Using PBE in the unnamed plane-wave code, we searched for the biaxial strain in the (100) plane at which the mean nearest-neighbour distance of TiRuO4 (Cmmm) equalled 1.9379 Å within 0.0030 Å. Calculations were limited to the settings -3, -1.5, 0, +1.5 and +3 %.

At +3 %, the first calculation gave 1.9953 Å.
Given a value that was too high, and given that stretching a crystal usually moves its atoms apart, the search moved to 0 %. The calculation returned 1.9715 Å.
Drawing a straight line through the last two results, we estimated the target at about -4.2 %. We ran at -3 %, the nearest available setting, and obtained 1.9361 Å.
With the result inside the tolerance around the target of 1.9379 Å, the search finished after three runs.

The following table summarises the runs in the order in which they were done.

```
strain (%)  mean nearest-neighbour distance (Å)
3                                        1.9953
0                                        1.9715
-3                                       1.9361
```